r2SCAN calculations in the unnamed plane-wave code are used to find at which biaxial strain in the (0001) plane the strain normal to the plane of Hg6TeSe3S2 (P3m1) equals 1.67 %, within 0.20 %. The accessible settings are limited to -2, -1, +1 and +2 %, and no intermediate values can be run.

Starting at −1 %, the result is 0.88 %.

At this stage the value is too low. Given that a crystal that is stretched in a plane usually gets thinner across it, −2 % is the setting to try next, and it gives 1.79 %.

Here the result falls within the tolerance, which concludes the search.

For exactly 1.67 %, interpolation between runs gives about −1.87 %.